# Finding the strain along [001] under uniaxial stress that gives W2MoSi6 (C2/m) a target volume per atom

Using SevenNet-l3i5 in SevenNet 0.13.0, I searched for the strain along [001] under uniaxial stress that gives W2MoSi6 (C2/m) a volume per atom of 13.69 Å³, within 0.01 Å³. I could only run the calculations at -1.2, 0, +1.2 and +2.4 %.

At 0 %, the first result is 13.66 Å³.
The value so far is too low. Since stretching a crystal usually gives it more volume, I moved to +1.2 %, which gave 13.69 Å³.
This result is within the tolerance, which ends the search after two runs.